We want to find the pressure at which SrAl2SnO6 (I-42m) has a density of 5.734 g/cm³, give or take 0.009 g/cm³. To find it, we run rigid-ion Morse calculations in LAMMPS 22 Jul 2025. The available settings are limited to 0, 2, 4 and 6 GPa.

The first calculation is done at 0 GPa. It comes out at 5.669 g/cm³. Our current value is too low, and pressure raises the density. The search therefore moves to 4 GPa, which gives 5.793 g/cm³. A straight line through the last two runs reaches the target at about 2.1 GPa. The nearest setting available is 2 GPa, which gives 5.733 g/cm³. The result falls within the tolerance, so the search is finished after three runs.